The task was to find, among 10 crystals of space group P3m1 that contain silicon, one whose elastic constant C11 was 205.9 GPa within 8.0 GPa. Candidates were calculated one at a time with MACE-MPA-0 in MACE 0.3.16. From earlier calculations, the candidates had the following values of mean nearest-neighbour distance:

| candidate | mean nearest-neighbour distance (Å) |
|---|---|
| Si3Sn | 2.436 |
| Nb2Si3C5 | 1.957 |
| Si7Sn5 | 2.504 |
| CoNiRuSi6 | 2.339 |
| Ni2Ir5Si2Ge2 | 2.494 |
| NbSi4Ge2C3 | 2.098 |
| Si11Sn | 2.396 |
| Si6GeSn2C7 | 1.979 |
| V3Co2NiSi3 | 2.329 |
| Zn3SiS | 2.343 |

We relied on a trend seen earlier for crystals of space group P3m1 that contain silicon, where those with a larger mean nearest-neighbour distance mostly had a lower elastic constant C11.

The first candidate was Si6GeSn2C7, with an elastic constant C11 of 262.7 GPa. To bring the value down, we picked V3Co2NiSi3, with a larger mean nearest-neighbour distance of 2.329 Å, and obtained 201.4 GPa. It met the target of 205.9 GPa, so no further crystals were examined.